### AlBN2 (P-4m2): finding the shear strain between [100] and [001] that gives a chosen mean nearest-neighbour distance

The question is which shear strain between [100] and [001] gives AlBN2 (P-4m2) a mean nearest-neighbour distance of 1.673 Å, to within 0.001 Å. I answered it with LDA calculations in CP2K. Runs are only available at 0, +1.2, +2.4 and +3.6 %.

A first run at 0 % gives 1.678 Å. The value from the first run, at the edge of the available settings, is too high. That leaves one direction only, and +2.4 % gives 1.668 Å. The last two runs, joined by a straight line, put the target near +1.2 %. The closest available, +1.2 %, gives 1.673 Å. Close enough to 1.673 Å, so that ends the search after three runs.